## Search over share of Se replaced by S for a target band gap in ZrHfSnSe6 (single layer)

The objective was a band gap of 0.735 eV (tolerance 0.020 eV) for ZrHfSnSe6 (single layer), adjusted through the share of Se replaced by S. Runs were done in VASP 6.6.1 with PBEsol. Only the settings 0, 16.7, 66.7, 83.3 and 100 % were available for runs.

At 16.7 %, the initial run yielded 0.473 eV. The result fell short of the target, and a single run did not show which way to go. A second run at 83.3 % gave 0.736 eV. That value lay within the tolerance, and the search was closed. An interpolation between the runs put exactly 0.735 eV at approximately 83.0 %.